Which of 12 crystals that contain nitrogen has an effective electron mass of 0.445 mₑ, within 0.030 mₑ? We answer this one candidate at a time. Each calculation uses PBEsol in VASP 6.6.1. The crystal structures were relaxed beforehand with PBE. From earlier calculations we have the following band gaps.

| candidate | structure | band gap (eV) |
|---|---|---|
| YScAlN3 | Cc | 2.243 |
| ScInN2 | R-3m | 1.800 |
| Lu2ScInN4 | R3m | 0.845 |
| AlGaInN3 | P3m1 | 0.754 |
| Sc3Al2InN6 | P4mm | 0.349 |
| ScAlB2N4 | P-42m | 2.039 |
| SiGe3N4O2 | P1 | 3.033 |
| HfSiGe2N4O2 | P1 | 2.748 |
| ScAl2InN4 | Pm | 2.075 |
| Al2InBN4 | Pm | 1.964 |
| ScAl2GaB2N6 | Cm | 2.638 |
| Y2GaN3 | P-3m1 | 0.902 |

For crystals that contain nitrogen, band gaps and effective electron masses mostly rise together in earlier results. So a larger band gap points to a larger effective electron mass. The choice follows this rule.

The first candidate is ScAl2InN4. Its effective electron mass comes out as 0.249 mₑ. The result lies below the target. So we move to a larger band gap. HfSiGe2N4O2, with 2.748 eV, gives 0.441 mₑ. This crystal is the one we were looking for. The search ends.